This section finds, by PBE+D3(BJ) calculations in VASP, the strain along [001] under uniaxial stress at which the uniaxial stress of ZrSnS4 (P2/m) comes within 0.20 GPa of -1.55 GPa. Calculations are available only at -2, -1, +1 and +2 %.

Starting at -1 %, the value obtained is -0.84 GPa.

The result is too high. The next setting, -2 %, was taken on the side indicated by the fact that more stretching needs more tensile stress. It gave -1.69 GPa.

This satisfies the tolerance for the target value -1.55 GPa, and the search ends after two runs.

Interpolation between the runs puts the exact value of -1.55 GPa at about -1.84 %.